## Finding a crystal with a given work function among films with (11-20) faces that contain palladium

We are looking for a work function of 4.68 eV, within 0.02 eV, among 13 films with (11-20) faces that contain palladium. The work function is calculated for one crystal at a time, with PBEsol in GPAW 26.7.0. We start from the mean nearest-neighbour distance of the candidates, which earlier calculations provide:

| candidate | crystal structure | film | mean nearest-neighbour distance (Å) |
|---|---|---|---|
| ZnAu2Pd3(11-20) | – | 8 Å, Zn at the surface | 2.6291 |
| Al2Ga2PdGe(11-20) | R3m | 4.3 Å | 2.5308 |
| AuPdSn2(11-20) | P-3m1 | 6.2 Å | 2.6847 |
| PdTeSe(11-20) | P3m1 | 7.8 Å | 2.5517 |
| ZnAl4Pd(11-20) | R-3m | 6.2 Å | 2.5348 |
| Ag3Pd(11-20) | P-6m2 | 7.1 Å | 2.7271 |
| In3Pd2(11-20) | P-3m1 | 6.8 Å | 2.7158 |
| CuAu2Pd3(11-20) | – | 8 Å, Cu at the surface | 2.5830 |
| AuPd(11-20) | – | 8 Å, Au at the surface | 2.7018 |
| CoPd(11-20) | WC type | 6.6 Å | 2.4287 |
| InAuPdSn(11-20) | P3m1 | 8.4 Å | 2.6885 |
| Y2PdPtBi2(11-20) | R3m | 9.4 Å | 2.7805 |
| FePdSi4(11-20) | R-3m | 5.6 Å | 2.2984 |

Earlier results for films with (11-20) faces that contain palladium show that those with a larger mean nearest-neighbour distance mostly have a smaller work function. We use this to guide the choice.

The first candidate is Y2PdPtBi2(11-20). Its work function comes out as 3.62 eV. Being below the target, the result points to a smaller mean nearest-neighbour distance. For CoPd(11-20) (mean nearest-neighbour distance 2.4287 Å), the calculation gave 4.68 eV. This crystal meets the target, and we have found it after two runs.